The question is which of 8 crystals of space group P3m1 that contain hafnium has an elastic constant C44 of 38 GPa, within 4 GPa. The elastic constant C44 is calculated with MACE-MPA-0 in MACE, one candidate at a time. The volume per atom of each candidate, known from earlier calculations, is listed below.

```
candidate   volume per atom (Å³)
HfNb2SiC2                   13.7
HfTa3C2O2                   11.6
Zr5Hf3N8                    12.0
Hf2Mo2CN3                   11.3
HfTi3Al2C2                  14.6
YZr2Hf                      24.9
ZrHfNb2N4                   11.3
HfTa2NbN4                   10.9
```

Among crystals of space group P3m1 that contain hafnium, a larger volume per atom has mostly come with a lower elastic constant C44 in earlier results, which guides the selection.

First, HfTi3Al2C2 is calculated, giving 85 GPa.

Too high. Moving to a larger volume per atom, the next candidate is YZr2Hf (24.9 Å³), which gives 37 GPa.

This crystal is therefore the one sought, found after two runs.